**Search among crystals of space group P3m1 for a crystal with a specified transverse speed of sound**

From 8 crystals of space group P3m1, a crystal with a transverse speed of sound of 1.1 km/s, within 0.1 km/s, was sought. Each candidate was calculated individually with PET-OMAD-S in UPET 0.3.1.

Previously calculated values of the mean nearest-neighbour distance for the candidates are summarised below.

```
candidate,mean nearest-neighbour distance (Å)
Ga3In2AuAs6,2.490
BeCd2Te2Se,2.572
HfWCN,2.205
Ga3In3As2N4,2.169
Al2PN,2.026
Ga3In2AuBi6,2.770
Pd4Te5Se3,2.613
SiGe7,2.433
```

Candidates were selected using the trend found earlier for crystals of space group P3m1: a larger mean nearest-neighbour distance mostly came with a lower transverse speed of sound.

The first candidate was HfWCN, for which the transverse speed of sound came out as 3.4 km/s. The value was above the target. A crystal with a larger mean nearest-neighbour distance, Ga3In2AuBi6 at 2.770 Å, was calculated next and yielded 1.1 km/s. With this result, the crystal that was looked for had been found.